### Controlling the uniaxial stress of Ti4PtSi3 (Pm) with the strain along [001] under uniaxial stress

To find the strain along [001] under uniaxial stress at which Ti4PtSi3 (Pm) has a uniaxial stress of 1.67 GPa (within 0.30 GPa), I ran PBE calculations in VASP. The set of possible settings is fixed: -3, -1.5, +1.5 and +3 %.

A first calculation at -1.5 % returns -1.63 GPa. So far the value is too low. The next setting follows from the fact that more stretching needs more tensile stress, which points to +3 %. Its result is 3.23 GPa. A straight line through the last two runs reaches the target at about +1.6 %. The nearest available setting is +1.5 %, which gives 1.64 GPa. The value is acceptably close to 1.67 GPa, so no further runs are needed.

The table below lists every run from the steps above in chronological order.

| strain (%) | uniaxial stress (GPa) |
|---|---|
| -1.5 | -1.63 |
| 3 | 3.23 |
| 1.5 | 1.64 |